Which of 9 crystals that contain thallium has a minimum direct gap of 0.641 eV, within 0.100 eV? The minimum direct gap is calculated with PW91 in FLEUR, one candidate at a time. Before these calculations, the structures were relaxed with a different method, PBE.

We already know the mean atomic mass of all candidates:

```
candidate           mean atomic mass (u)
Tl2SnCl6 (Fm-3m)                   82.24
TlBiTe2 (R-3m)                    167.14
Tl2PdCl4 (P4/mmm)                  93.85
Sr2TlAsI2 (P-6m2)                 118.06
Cs2LaTlCl6 (Fm-3m)                 82.18
Tl2SiF6 (Fm-3m)                    61.20
LiTlF4 (R-3m)                      47.89
AlTlH4 (C2/c)                      39.23
TlSbTe2 (R-3m)                    145.34
```

We can be guided by a trend seen before in crystals that contain thallium: those with a higher mean atomic mass mostly have a smaller minimum direct gap.

Our first choice is Tl2SnCl6, which gives 2.432 eV.

Since the value is too high, we look for a higher mean atomic mass. Sr2TlAsI2, at 118.06 u, gives 0.619 eV.

This crystal meets the requirement, and we stop here after two runs.